Finding the biaxial strain in the (0001) plane that gives CrSeS (P3m1) a chosen mean nearest-neighbour distance

The mean nearest-neighbour distance of CrSeS (P3m1) is to be brought to 2.397 Å, within 0.001 Å, by a suitable choice of biaxial strain in the (0001) plane. The calculations use rev-vdW-DF2 in VASP 6.6.1. Only the settings -0.5, 0, +0.5 and +1 % are available for runs.

The result of the first run, at 0 %, is 2.395 Å.

Here the value is too low, and stretching a crystal usually moves its atoms apart. This points to +0.5 % as the next setting, which yields 2.398 Å.

The result lies within the tolerance, and the search stops here.